This section determines, by PBEsol calculations in VASP, the pressure that brings the lattice parameter a of ZrTiN2 (P4/mmm) to 3.122 Å with a tolerance of 0.001 Å. Runs may be carried out at 0, 1.5, 3 and 6 GPa, and at no other settings.

Starting at 1.5 GPa yields 3.117 Å.

It is known that pressure usually shortens the lattice parameters. With the present value too low, the search therefore moves to 0 GPa, which returns 3.122 Å. This falls within tolerance, so the search is complete after two runs.